Calculations at the LDA (VWN) level in FLEUR MaX-R8.1 were used to locate the biaxial strain in the (110) plane at which Fe2CoNi (P4/mmm) attains a Fermi velocity of 2.417 ×10⁵ m/s, to within 0.007 ×10⁵ m/s. The crystal structures used in these calculations had previously been relaxed at the PBEsol level. Runs can be carried out only at -4.5, -3, -1.5 and 0 %, with no intermediate settings.

At 0 %, the initial run returns 2.302 ×10⁵ m/s.

With the first run placed at one end of the range of settings and its result too low, all remaining candidates lie on a single side. Among them, -3 % comes next, and it gives 2.414 ×10⁵ m/s. The value is within the tolerance, which ends the search.